The aim here is to find the strain along [010] under uniaxial stress at which the mean nearest-neighbour distance of Si5Ge3 (Amm2) reaches 2.382 Å, within 0.001 Å. This is done with calculations using SevenNet-l3i5 in SevenNet. No settings other than -2.4, -1.6, -0.8 and 0 % can be used in the calculations.

The value at 0 %, the first setting tried, is 2.395 Å. Because stretching a crystal usually moves its atoms apart, and the value at this point is too high, it makes sense to move to -1.6 %. This run gave 2.387 Å. The last two results suggest, using a straight line, that the target lies at about -2.60 %. The run at -2.4 %, the nearest available setting, gives 2.382 Å. Since this lies within the tolerance, no further runs are needed.